The task: find the pressure that gives Sr2TiMnO6 (P4/mmm) a mean nearest-neighbour distance of 2.0259 Å, within 0.0020 Å. We use PBEsol in VASP 6.6.1. Only the settings 0, 4, 8 and 12 GPa are available for a run, and the search stays within them.

Starting at 0 GPa, we find 2.0580 Å. At this point the value is too high. The next run uses 8 GPa, because pressure usually brings the atoms closer together, and it gives 2.0321 Å.

Still not far enough, so the search moves further to 12 GPa, which gives 2.0208 Å. No available setting meets the target of 2.0259 Å. The neighbouring settings 8 GPa and 12 GPa bracket it, yet both miss the tolerance. Of the two, 12 GPa comes closest at 2.0208 Å, and a linear interpolation places the target near 10.2 GPa.